The aim was to identify which of 12 crystals that contain niobium had a mean nearest-neighbour distance of 2.839 Å within 0.020 Å. Candidates were calculated one after the other with SOGGA in VASP 6.6.1.

For all candidates, the mean atomic mass was available beforehand and is listed below.

\begin{tabular}{lr}
\hline
candidate & mean atomic mass (u) \\
\hline
NbN (WC type) & 53.46 \\
NbCu6Mo (P4/mmm) & 71.27 \\
NbC (WC type) & 52.46 \\
Nb3W (Fm-3m) & 115.64 \\
NbV5Ni2 (P-4m2) & 58.13 \\
ZrNb2CN2 (Imm2) & 52.84 \\
Nb4CN2 (I-4m2) & 58.81 \\
ZrNb3C4 (Cmmm) & 52.25 \\
NbSi (Cmcm) & 60.50 \\
Nb3Mo (Fm-3m) & 93.67 \\
TaNb3 (Fm-3m) & 114.92 \\
Nb5Co4W (P4/mmm) & 88.41 \\
\hline
\end{tabular}

Among crystals that contain niobium, a higher mean atomic mass had mostly gone with a larger mean nearest-neighbour distance in earlier results, and this was used to select the next candidate.

The calculation for NbSi, the first candidate, yielded 2.489 Å. The value lay below the target, and the search moved to a higher mean atomic mass. The candidate Nb3Mo, with a mean atomic mass of 93.67 u, gave 2.788 Å. As the result was too low, TaNb3 followed, with a higher mean atomic mass of 114.92 u. It gave 2.828 Å. This crystal was accordingly the one sought, and no further candidates were examined after three runs.